Choosing one of the crystals that contain germanium by its band gap

The question here was which of the 10 crystals that contain germanium reaches a band gap of 2.33 eV to within 0.09 eV. I used rSCAN in VASP 6.6.1 and calculated the candidates one after the other. For the geometry of each crystal I used structures relaxed earlier with r2SCAN.

The table below lists the mean atomic mass of each candidate, which was already known.

| candidate | structure | mean atomic mass (u) |
|---|---|---|
| SiGeSn2O8 | Pmmm | 38.8 |
| SiGeO4 | P6_3mc | 27.5 |
| Sc4GeSnTe8 | C222 | 99.4 |
| ZnCu2GeSe2S2 | Pmn2_1 | 60.9 |
| ZrTiGe2O6 | Fm-3m | 38.0 |
| Ru2SiGe | R-3m | 75.7 |
| CdGeN2 | R-3m | 53.3 |
| Si3GeSnC3 | Pm | 39.0 |
| Ge3Sn5 | Cm | 101.4 |
| GeO2 | rutile | 34.9 |

My choice was guided by a trend in earlier results for crystals that contain germanium: those with a higher mean atomic mass mostly have a smaller band gap. For CdGeN2, the first candidate, I got a band gap of 0.00 eV. This was too low, so I chose a crystal with a lower mean atomic mass next: SiGeO4, whose mean atomic mass is 27.5 u. It gave 5.06 eV. Using the last two results for a linear estimate, I expected the target at a mean atomic mass of about 41.4 u. Among the remaining crystals, Si3GeSnC3 with 39.0 u was the nearest, and its result was 0.00 eV. A linear estimate from the last two results pointed to a mean atomic mass of about 33.7 u. I picked GeO2, with 34.9 u, as the closest remaining crystal and obtained 2.37 eV. I took this crystal as the answer, having made four runs.